Which of 13 crystals of space group P3m1 has a minimum optical phonon frequency of 80.59 cm⁻¹, within 5.00 cm⁻¹? The minimum optical phonon frequency is calculated with PBE in Quantum ESPRESSO 7.5, one candidate at a time.

Each candidate's mean nearest-neighbour distance is available from earlier work, summarised here:

```
candidate  mean nearest-neighbour distance (Å)
Zn2TeS                                    2.44
ZnSnN2                                    2.06
Mg3HgS4                                   2.48
ZnSiN2                                    1.79
ZnGeN2                                    1.89
SiSnC2                                    1.99
Si3SnC4                                   1.92
LaAgSeO                                   2.48
Al3SbAsP                                  2.47
Mg3Te2Se                                  2.70
YGaSb2                                    2.78
InCuSe2                                   2.50
InBN2                                     1.71
```

Earlier results for crystals of space group P3m1 show that those with a larger mean nearest-neighbour distance mostly have a lower minimum optical phonon frequency, which helps guide the choice.

The search opens with ZnGeN2, and the result is 117.52 cm⁻¹. The result is above the target. Moving to a larger mean nearest-neighbour distance, we try SiSnC2 (1.99 Å), which gives 83.01 cm⁻¹. This crystal meets the target, so the search is done.